The question addressed here is which pressure gives Co4PdPt3 (Pmmm) a change in volume per atom of −3.31 %, to within 0.20 %. Runs are carried out with EAM in LAMMPS 22 Jul 2025. It should be borne in mind that the workflow permits runs at 4, 8, 12 and 16 GPa alone.

At 16 GPa, the starting point, the result is −6.18 %. Next is 12 GPa, which gives −4.78 %. It was chosen because the first run, at an extreme of the range, gave a value below the target, so only one side of the range was left to search. Fitting a straight line to the last two results puts the target at roughly 7.8 GPa. The closest setting that can be used is 8 GPa, and it gives −3.28 %. With this the target of −3.31 % is met to within tolerance, and no further runs are needed.